We now seek, among 12 crystals that contain indium, a crystal with an elastic constant C44 of 28.02 GPa, allowing 1.00 GPa. The elastic constant C44 is obtained with PET-OMAD-S in UPET 0.3.1 for one candidate after another. The table below lists the volume per atom of each candidate, as known from earlier calculations.

```json
[
  {"candidate": "Li2InAu (F-43m)", "volume per atom (Å³)": 16.652},
  {"candidate": "AlGaInSb3 (P3m1)", "volume per atom (Å³)": 30.661},
  {"candidate": "Cs2InAgBr6 (Fm-3m)", "volume per atom (Å³)": 32.522},
  {"candidate": "LaIn (CsCl type)", "volume per atom (Å³)": 29.278},
  {"candidate": "AlIn3N4 (P3m1)", "volume per atom (Å³)": 14.233},
  {"candidate": "Ba3In2O5F2 (I4/mmm)", "volume per atom (Å³)": 16.566},
  {"candidate": "AlGaIn4As6 (P3m1)", "volume per atom (Å³)": 26.428},
  {"candidate": "In5As4P (R3m)", "volume per atom (Å³)": 27.669},
  {"candidate": "Ga3InAs4 (P-4m2)", "volume per atom (Å³)": 24.050},
  {"candidate": "MgTiIn2N4 (P-6m2)", "volume per atom (Å³)": 13.191},
  {"candidate": "LiGaInPt (F-43m)", "volume per atom (Å³)": 15.763},
  {"candidate": "AlGa3InSb5 (R3m)", "volume per atom (Å³)": 29.835}
]
```

Earlier results for crystals that contain indium show that those with a larger volume per atom mostly have a lower elastic constant C44. This guides the choice of the next candidate. We begin with LiGaInPt and obtain 42.89 GPa. To bring the value down, we move to a larger volume per atom and take Ga3InAs4, at 24.050 Å³. The calculation gives 41.74 GPa. This is too high, so the next candidate should have a larger volume per atom: LaIn, with a volume per atom of 29.278 Å³. It gives 28.60 GPa. Since the result is within the tolerance, the search has found its crystal.